## Matching a wanted elastic constant C12 within crystals of the CsCl type that contain nickel

Which of 8 crystals of the CsCl type that contain nickel has an elastic constant C12 of 146 GPa, within 2 GPa? The elastic constant C12 is calculated with MACE-MPA-0 in MACE, one candidate at a time. The table lists the formation energy of each candidate, as obtained in earlier calculations.

| candidate | formation energy (eV/atom) |
|---|---|
| NiSi | −0.282 |
| TiNi | −0.352 |
| AlNi | −0.659 |
| ZnNi | −0.241 |
| InNi | −0.097 |
| GaNi | −0.368 |
| MnNi | −0.072 |
| NiGe | −0.047 |

In earlier results for crystals of the CsCl type that contain nickel, the elastic constant C12 is mostly lower where the formation energy is higher. Candidates are chosen accordingly. For MnNi, the first candidate, the elastic constant C12 is 141 GPa. This is too low, so a crystal with a lower formation energy comes next: InNi, with −0.097 eV/atom. It gives 106 GPa. With InNi, the result moves away from the target despite its formation energy. The search proceeds. To bring the value up, GaNi with a lower formation energy (−0.368 eV/atom) is calculated next: 147 GPa. The result is within the tolerance, and this crystal is the one sought.